A screen of crystals of two elements for a given band gap

This record asks which of 8 crystals of two elements has a band gap of 8.344 eV, to within 0.200 eV. The band gap is calculated for one candidate at a time with HSE06+D3(BJ) in the unnamed code. The calculations use structures previously relaxed with a different method, r2SCAN+D3(BJ). Known values of mean atomic mass for all candidates:

| candidate | structure | mean atomic mass (u) |
|---|---|---|
| W2N3 | P6_3/mmc | 81.94 |
| HfS2 | CdI2 type | 80.87 |
| Se2C | R-3c | 56.65 |
| HfTe2 | CdI2 type | 144.56 |
| CO2 | R-3c | 14.67 |
| Te2C | R-3c | 89.07 |
| CS2 | R-3c | 25.38 |
| NbF4 | I4/mmm | 33.78 |

Earlier work on crystals of two elements suggests that their mean atomic masses and band gaps mostly move in opposite directions, a higher mean atomic mass going with a smaller band gap. That guided the selection here. The first candidate is Se2C, with a band gap of 2.890 eV. As the result falls short of the target, the next candidate has a lower mean atomic mass. CO2 (14.67 u) yields 8.465 eV. This crystal meets the target within the tolerance, and the search finished after two runs.